**Finding the right formation energy among crystals of space group P1 that contain sulfur**

This section looks for a crystal among 8 crystals of space group P1 that contain sulfur whose formation energy is −0.305 eV/atom, give or take 0.040 eV/atom. Candidates are calculated one by one with PBEsol in VASP 6.6.1.

For guidance, the table below gives the known mean atomic mass of every candidate.

```
candidate   mean atomic mass (u)
PdPtTeSeS2                    95
Zn2CdHgS4                     72
MgTiS3                        34
Pd4TeSeS6                     69
ZrGe2S2O4                     41
Ga4Te3Se2S                    85
GePbSeS3                      76
ZnCd2HgS4                     77
```

For crystals of space group P1 that contain sulfur, a higher mean atomic mass has mostly gone along with a higher formation energy in earlier results. That trend guides which candidate to try. First up is ZnCd2HgS4, which gives −0.541 eV/atom. With the result below the target, we try Ga4Te3Se2S, whose mean atomic mass of 85 u is higher. Its result is −0.412 eV/atom. A straight line through the last two results puts the target at a mean atomic mass of about 92 u. Of the remaining candidates, PdPtTeSeS2 (95 u) comes closest, and it gives −0.286 eV/atom. This crystal fits the target of −0.305 eV/atom, which ends the search.